The band gap of RuAsP (Pmn2_1) is to be brought to 0.458 eV, within 0.002 eV, by a suitable choice of strain along [001] under uniaxial stress. The calculations use PBE in GPAW 26.7.0. Only the settings -2.25, -1.5, -0.75 and 0 % are available for runs.

At 0 %, the first run yields 0.464 eV. The search began at the edge of the available settings, where the result came out too high. This leaves one direction open, and the run with −1.5 % gives 0.394 eV.

Between −1.5 % and 0 % the value passes the target, so −0.75 % is tried next and gives 0.458 eV. The target, 0.458 eV, is reached within the tolerance, so the search ends.